Which of 11 aluminium-doped crystals that contain oxygen has a change in volume per atom of -2.6 %, within 0.2 %? I calculated the change in volume per atom with HSE06 in the unnamed code, one candidate at a time.

Values of the distance to the site's neighbours from earlier calculations are available for all candidates. They are listed here.

| candidate | crystal structure | defect | mean distance to neighbours (Å) |
|---|---|---|---|
| HfPbO3 | R3c | Al-doped, cell of 30 atoms | 2.01 |
| YGaO3 | P6_3cm | Al-doped, cell of 30 atoms | 1.90 |
| GaCuO2 | Pna2_1 | Al-doped, cell of 32 atoms | 1.77 |
| Pb3O4 | Pbam | Al-doped, cell of 28 atoms | 1.99 |
| Cd2SnO4 | Pbam | Al-doped, cell of 28 atoms | 1.95 |
| Ba2IrO4 | I4/mmm | Al-doped, cell of 35 atoms | 1.97 |
| CdSiSnO5 | C2/c | Al-doped, cell of 32 atoms | 1.75 |
| Bi2SeO2 | I4/mmm | Al-doped, cell of 25 atoms | 1.83 |
| InAgO2 | R-3m | Al-doped, cell of 28 atoms | 1.96 |
| MnNiHO3 | Cmc2_1 | Al-doped, cell of 24 atoms | 1.87 |
| CoPtO2 | R-3m | Al-doped, cell of 28 atoms | 1.92 |

For aluminium-doped crystals that contain oxygen, earlier results indicate that a larger distance to the site's neighbours mostly goes with a smaller value of change in volume per atom, and I chose the candidates with this in mind.

My first calculation was for Al-doped Bi2SeO2. The result is -0.1 %. The result lies above the target, so the next candidate was Al-doped CoPtO2, with a larger distance to the site's neighbours of 1.92 Å. Its result is -0.5 %. Since the result is too high, the next candidate has a larger distance to the site's neighbours. I chose Al-doped HfPbO3 (2.01 Å), which gives -5.6 %. The linear estimate from the last two results is a distance to the site's neighbours of about 1.96 Å. Among the remaining crystals, Al-doped InAgO2 with 1.96 Å is nearest, and its result is -4.1 %. Since the result is too low, the next candidate has a smaller distance to the site's neighbours. I chose Al-doped Cd2SnO4 (1.95 Å), which gives -2.6 %. So this is the crystal that the search was meant to find, reached after five runs.